## Finding the shear strain between [001] and [110] at which Ba2HfTiO6 (P4/mmm) has the minimum direct gap we want

The goal is a minimum direct gap of 1.910 eV for Ba2HfTiO6 (P4/mmm), within 0.006 eV. We look for the shear strain between [001] and [110] that gives it. The runs use LDA in SIESTA. The geometries were fixed in advance. They had been relaxed with PBEsol. The catch is that runs exist for 0, +1.5, +3 and +4.5 % and for nothing in between.

We start at 0 %. The result is 1.942 eV. With the extreme setting yielding an excessive value in the first run, the remaining candidates all lie on a single side. The subsequent calculation at +3 % returns 1.865 eV. Use the last two points for a linear estimate. That gives about +1.2 %. The available setting nearest to it is +1.5 %, with 1.909 eV. This meets the target 1.910 eV within the tolerance. No more runs are needed.